**Searching crystals of four elements for a chosen mean nearest-neighbour distance**

Among 10 crystals of four elements, we look for one with a mean nearest-neighbour distance of 2.1555 Å, within 0.0300 Å. The mean nearest-neighbour distance is calculated with SevenNet-0 using SevenNet, for one candidate after another.

For each candidate we already know the mean atomic mass, as the following table shows.

| candidate | structure | mean atomic mass (u) |
|---|---|---|
| NaTa2AgO6 | Amm2 | 58.9 |
| CaYAsS | P4/mmm | 59.0 |
| Sr2ZrTiO6 | Pmm2 | 41.0 |
| Mg2Hg3SeS4 | R3m | 85.8 |
| BaMnIrAs2 | I-4m2 | 106.9 |
| HfTiGe2O6 | Pmm2 | 46.8 |
| Na2CuAgO4 | Amm2 | 35.2 |
| AlMo4P2C | P-3m1 | 60.6 |
| ZrAl2PbSe6 | I-42m | 82.6 |
| La2YNbO7 | Ama2 | 52.0 |

In earlier results for crystals of four elements, the mean atomic mass and the mean nearest-neighbour distance have mostly risen together, so that a higher mean atomic mass usually means a larger mean nearest-neighbour distance. We follow this pattern when choosing the next candidate.

The search starts with AlMo4P2C, which gives 2.3428 Å. This is above the target. A lower mean atomic mass should help. La2YNbO7 has a mean atomic mass of 52.0 u, and its result is 2.1445 Å. That is close enough to 2.1555 Å, and the search ends with this crystal.